At which biaxial strain in the (0001) plane does Zr3Hf2N5 (R-3m) have a volume per atom of 11.736 Å³, within 0.040 Å³? Calculations with PET-MAD-S 1.6 in UPET provide the answer. The calculations can only be run at the following settings: -3, -1.5, 0, +1.5 and +3 %.

The search begins at 0 %, where the value is 11.959 Å³. Our current result is too high. We know from physics that stretching a crystal usually gives it more volume. This points to -1.5 % as the next setting, and the calculation gives 11.761 Å³. With this value inside the tolerance, the search is complete after two runs.